# Candidate crystals of space group I-4m2 for a prescribed c-axis lattice thermal conductivity at 300 K

Which of 12 crystals of space group I-4m2 has a c-axis lattice thermal conductivity at 300 K of 73.4 W/(m K), within 3.0 W/(m K)? Calculations with PET-OMAD-S in UPET are run for one candidate at a time.

The mean atomic mass is already known for every candidate. The table below lists it.

```
candidate   mean atomic mass (u)
B3PN2                         15
In2CuAsSe2                    88
In2CuAsTe2                   104
Al2GaN3                       28
Al2InP3                       44
AlIn2P3                       58
Si4GeSn                       51
Ga2InN3                       49
AlGa2SbP2                     58
Al2InSbP2                     59
Al2InAsP2                     51
AlIn2N3                       50
```

In crystals of space group I-4m2, the c-axis lattice thermal conductivity at 300 K and the mean atomic mass have mostly varied in opposite directions in earlier results. The search relies on this tendency when choosing candidates. The search starts with AlIn2P3, which gives 22.7 W/(m K). This result is too low. A crystal with a lower mean atomic mass is taken next. This is Al2GaN3, with a mean atomic mass of 28 u, and it gives 71.7 W/(m K). This is the crystal that was looked for. No further candidate needs to be examined.